### Adjusting the pressure to reach a target mean nearest-neighbour distance in NaPTeSe (P3m1)

In this example, the pressure is sought at which the mean nearest-neighbour distance of NaPTeSe (P3m1) reaches 2.53 Å, within 0.01 Å. The question is answered by calculations with MACE-MPA-0 in MACE 0.3.16. The choice of settings is limited, since a run can be set up only at 0, 1.5, 3 and 4.5 GPa.

The search is started at 0 GPa, where 2.58 Å is obtained. The result obtained so far is too high. This can be corrected by using the fact that pressure usually brings the atoms closer together. On that basis 1.5 GPa is chosen, giving 2.55 Å. By a linear estimate through the last two points, about 2.5 GPa would be needed. The run is therefore made at 3 GPa, the nearest available setting, and gives 2.53 Å. The required accuracy has been reached, and the search is finished with three runs.

The table below summarises the runs described above, listed in the order in which they were performed.

| pressure (GPa) | mean nearest-neighbour distance (Å) |
|---|---|
| 0 | 2.58 |
| 1.5 | 2.55 |
| 3 | 2.53 |